Screening of point defects in crystals that contain carbon for a target value of maximum gap near the Fermi level

For 11 point defects in crystals that contain carbon, the task is to find one whose maximum gap near the Fermi level equals 1.272 eV within 0.200 eV, by calculating the maximum gap near the Fermi level of single candidates in GPAW with PBEsol.

For each candidate, the change in volume per atom has been obtained in earlier calculations. These values are listed here.

\begin{tabular}{lrrr}
\hline
candidate & crystal structure & defect & change in volume (\%) \\
\hline
CuSeCN & R3m & As-doped, cell of 32 atoms & -0.6 \\
GeC3O8 & C2 & Sb-doped, cell of 24 atoms & 20.5 \\
Si5SnC6 & Cm & 8.33\% B & 1.5 \\
SiPbC2 & P-4m2 & Sb-doped, cell of 32 atoms & -0.6 \\
GeC & P3m1 & P-doped, cell of 30 atoms & 3.8 \\
CaCO3 & R-3c & 16.7\% Al & 3.3 \\
Si3GeC2 & C2 & 16.7\% As & -0.3 \\
TiSi3C4 & P-4m2 & Sc-doped, cell of 32 atoms & 1.2 \\
In2CS & P3m1 & 12.5\% Ti, +1\% biaxial strain in the (0001) plane & -1.2 \\
SiCO4 & P2\_1 & Al-doped, cell of 24 atoms & 15.8 \\
SiC & P6\_3mc & Bi-doped, cell of 48 atoms & 2.6 \\
\hline
\end{tabular}

The choice of candidates is guided by earlier results for point defects in crystals that contain carbon, in which a larger change in volume per atom mostly goes with a larger maximum gap near the Fermi level.

The search begins with Si5SnC6 with 8.33% B, giving 1.564 eV. Since the value was above the target, Si3GeC2 with 16.7% As was tried next, with a smaller change in volume per atom of -0.3 %. The result was 0.378 eV. A linear estimate from the last two points places the target near a change in volume per atom of 1.1 %. The closest remaining candidate is Sc-doped TiSi3C4, at 1.2 %, which yielded 0.784 eV. After three runs, the search was concluded. According to the guiding rule and the values computed so far, a suitable crystal would be expected to have a change in volume per atom in the range from 1.2 % to 1.5 %. None of the remaining candidates lies in this range. Of the crystals examined, Si5SnC6 with 8.33% B came closest, with 1.564 eV.